I look for the thickness of a hydrogen-capped film with (10-10) faces that gives SiC (wurtzite) a band gap of 3.97 eV, within 0.04 eV. Method: HSE06@PBE, run in GPAW 26.7.0. The structures were relaxed beforehand with PBEsol. The available settings are 5.3, 8, 10.7 and 13.3 Å, and nothing in between.

At 10.7 Å the result is 3.73 eV. Too low. One run does not show which way to go, so I try 13.3 Å. It gives 3.59 eV. The step went the wrong way. At 8 Å, on the other side, I get 3.98 eV. This result is within the tolerance, so no further runs are needed.